Which of the crystals that contain cadmium has the wanted band gap?

In this part we want to find which of 10 crystals that contain cadmium has a band gap of 0.884 eV, within 0.090 eV. The band gap is calculated for one candidate at a time with rev-vdW-DF2 in VASP 6.6.1. Before these calculations, the crystal structures had been relaxed with PBEsol.

For every candidate the mean atomic mass is already known, and we list it here.

```json
[
  {"candidate": "NaGa2CdPd (P4/nmm)", "mean atomic mass (u)": 76.3},
  {"candidate": "BaGa2CdPd (P4/nmm)", "mean atomic mass (u)": 99.1},
  {"candidate": "CdSiSb2 (P4/mmm)", "mean atomic mass (u)": 96.0},
  {"candidate": "CdCuAg (Imma)", "mean atomic mass (u)": 94.6},
  {"candidate": "CdCoSn2O6 (R3)", "mean atomic mass (u)": 50.5},
  {"candidate": "Ga2CdS4 (I-4)", "mean atomic mass (u)": 54.3},
  {"candidate": "CdGeP2 (I-42d)", "mean atomic mass (u)": 61.7},
  {"candidate": "Ba2CdB6O12 (R-3)", "mean atomic mass (u)": 30.7},
  {"candidate": "VCd2BO6 (R3)", "mean atomic mass (u)": 38.3},
  {"candidate": "Mg2ZnCdTe4 (Pm)", "mean atomic mass (u)": 92.1}
]
```

To pick candidates, we used a trend from earlier results for crystals that contain cadmium. There, a higher mean atomic mass mostly comes with a smaller band gap.

1. The first candidate is Ga2CdS4, and its band gap comes out as 2.103 eV.
2. This is higher than we want, so we went to NaGa2CdPd, whose mean atomic mass of 76.3 u is higher. We get 0.000 eV.
3. Drawing a straight line through the two latest results, we expect the target near a mean atomic mass of 67.1 u. The closest remaining candidate is CdGeP2 at 61.7 u, which gives 0.826 eV.

So this is the crystal we were looking for.